Finding the thickness of a film with (100) faces at which MoSiGe (Pmn2_1) reaches a target density of states near the Fermi level

At which thickness of a film with (100) faces does the density of states near the Fermi level of MoSiGe (Pmn2_1) reach 0.254 states/eV per atom, within 0.020 states/eV per atom? I answer this with LDA calculations in VASP 6.6.1. Available settings: 5, 6.7, 8.4 and 10.1 Å. Calculations at other settings are not possible.

I start at 8.4 Å and obtain 0.343 states/eV per atom.

That is too high, and one run does not show which way to go, so I try 10.1 Å. It gives 0.251 states/eV per atom. That is within the tolerance, so the search ends here.